Screening films that contain cadmium for a chosen value of ionisation energy

Using PBEsol in GPAW 26.7.0, we calculate the ionisation energy of 8 films that contain cadmium one at a time until one reaches 5.5 eV, within 0.1 eV. The following table gives the mean nearest-neighbour distance of every candidate, as found in earlier calculations.

```json
[
  {"candidate": "HgCdTe2(11-20)", "crystal structure": "P3m1", "film": "6.9 Å", "mean nearest-neighbour distance (Å)": 2.760},
  {"candidate": "CdSnO3(0001)", "crystal structure": "R-3", "film": "15.0 Å", "mean nearest-neighbour distance (Å)": 2.083},
  {"candidate": "Cd2TeSe(010)", "crystal structure": "Pmn2_1", "film": "8.9 Å", "mean nearest-neighbour distance (Å)": 2.647},
  {"candidate": "CdSe(10-10)", "crystal structure": "wurtzite", "film": "18.7 Å", "mean nearest-neighbour distance (Å)": 2.601},
  {"candidate": "CdO(11-20)", "crystal structure": "wurtzite", "film": "7.3 Å", "mean nearest-neighbour distance (Å)": 2.124},
  {"candidate": "ZnCdHgTe3(11-20)", "crystal structure": "P3m1", "film": "9.0 Å", "mean nearest-neighbour distance (Å)": 2.678},
  {"candidate": "ZnCdTeSe(11-20)", "crystal structure": "R3m", "film": "6.4 Å", "mean nearest-neighbour distance (Å)": 2.495},
  {"candidate": "CrCdTe2(010)", "crystal structure": "R3m", "film": "4.5 Å", "mean nearest-neighbour distance (Å)": 2.675}
]
```

Among films that contain cadmium, a larger mean nearest-neighbour distance has mostly gone together with a lower ionisation energy in earlier results. This trend, which we apply only within films that contain cadmium, guides our choice.

Beginning with ZnCdHgTe3(11-20), we find an ionisation energy of 5.1 eV. Since the result is below the target, we turn to a crystal with a smaller mean nearest-neighbour distance, namely ZnCdTeSe(11-20) (2.495 Å). It gives 5.4 eV. The search is thus finished after two runs, since this crystal is the one we set out to find.